**Screening of crystals of space group P6/mmm for a chosen density**

The aim is a density of 3.16 g/cm³ (within 0.20 g/cm³) among 11 crystals of space group P6/mmm. PBE calculations in the unnamed code treat one candidate at a time.

Below, the candidates are listed with their known mean atomic mass.

```
candidate	mean atomic mass (u)
Al4P	27.78
CsRu4	107.44
NaS3	29.79
Nb2SiN	56.98
Sr2Ca	71.77
BeB	9.91
Ga3H5	26.78
BeSe3	61.48
ZrPb2O5	73.20
Al4Ni	33.32
PtIrSi4	83.27
```

Among crystals of space group P6/mmm, a higher mean atomic mass has mostly gone with a higher density in earlier results. The choice of candidates follows this trend. First in line is BeSe3, with a density of 4.80 g/cm³. Since the value is too high, Al4Ni is tried next, having a lower mean atomic mass of 33.32 u. It yields 3.15 g/cm³. Since this agrees with the target of 3.16 g/cm³, the search ends with this crystal.